## Searching among crystals that contain platinum for a target bulk modulus

Which of 12 crystals that contain platinum has a bulk modulus of 80 GPa, within 4 GPa? The bulk modulus is calculated for one candidate at a time with PET-MAD-S 1.6 in UPET 0.3.1. Values of the formation energy are already available for all candidates from earlier calculations and are summarized in the following table.

| candidate | structure | formation energy (eV/atom) |
|---|---|---|
| Li2Pt3SN8 | R-3m | 0.6591 |
| BaSr2Pt3Sb3 | R32 | −1.0810 |
| Ag2Pt3 | C2/m | 0.0474 |
| InAuPtSn | P3m1 | −0.4240 |
| PtGe4 | P4/nbm | 0.0046 |
| LiCdAu2Pt4 | Pmmm | −0.1940 |
| MgPt3N3F3 | Pm | −0.5562 |
| Cs2PtCl5F | I4mm | −1.6687 |
| ZrPtS4 | Imma | −1.0499 |
| Al6Cu3Pt | Pm | −0.4312 |
| Al4CuPt | R-3m | −0.5733 |
| LaGaPt | P-62m | −1.0927 |

Earlier results for crystals that contain platinum show that those with a higher formation energy mostly have a higher bulk modulus. This tendency guides the choice among the candidates.

For LiCdAu2Pt4, the first candidate, the bulk modulus comes out as 150 GPa.

This is too high, so a crystal with a lower formation energy comes next: LaGaPt, whose formation energy is −1.0927 eV/atom. It gives 83 GPa.

The search thus ends with this crystal, which meets the target within the tolerance.